Calculations with LDA in GPAW 26.7.0 were used to find the biaxial strain in the (0001) plane at which the Fermi velocity of FeCl2 (P-3m1) is 1.499 ×10⁵ m/s, within 0.020 ×10⁵ m/s. Before these calculations, all crystal structures were relaxed with rev-vdW-DF2. The setting can only take the values -3, -2, -1 and 0 %.

At 0 % the result is 1.146 ×10⁵ m/s. Result of the first run is too low, and it was taken at the outermost setting. The search therefore continues on the only side left, with -2 %, giving 1.374 ×10⁵ m/s. The last two runs, joined by a straight line, reach the target at roughly -3.1 %. At -3 %, the nearest possible setting, the result is 1.489 ×10⁵ m/s. Within tolerance. The answer is -3 %, with 1.489 ×10⁵ m/s (three runs in total).